The question for FeNi (Fmmm) is which strain along [100] under uniaxial stress puts its transverse strain at −0.723 %, allowing 0.070 % either way. We find out with EAM calculations in LAMMPS. Only the settings -2, -1, +1 and +2 % were available for the calculations.

The search begins at −2 %, with a result of 0.627 %.

The value so far is too high. Since a crystal that is stretched in one direction usually shrinks across it, the next setting should lie on the side that corrects this, so we try −1 %, which gives 0.333 %.

From the last two runs, a linear estimate gives about +2.6 %. We take the nearest available setting, +2 %, and obtain −0.758 %.

That is close enough to the target of −0.723 %, and the search stops after three runs.